To locate the biaxial strain in the (0001) plane that brings the minimum optical phonon frequency of Sb (R-3m) to 101 cm⁻¹ (tolerance 2 cm⁻¹), we carried out a series of PBE calculations with VASP. Calculations are available only at the following settings: 0, +1.2, +2.4 and +3.6 %.

An initial calculation at +2.4 % yields 85 cm⁻¹. As the result lies below the target and a single run does not indicate which way to proceed, we tried 0 %, which gives 104 cm⁻¹. The results at 0 % and +2.4 % bracket the target. A run at the intermediate setting +1.2 % gives 96 cm⁻¹. Between the neighbouring settings 0 % and +1.2 %, the computed values enclose the target of 101 cm⁻¹, yet both lie outside the tolerance. The best available result is therefore that of 0 %, 104 cm⁻¹. On linear interpolation, the target would be reached at approximately +0.4 %.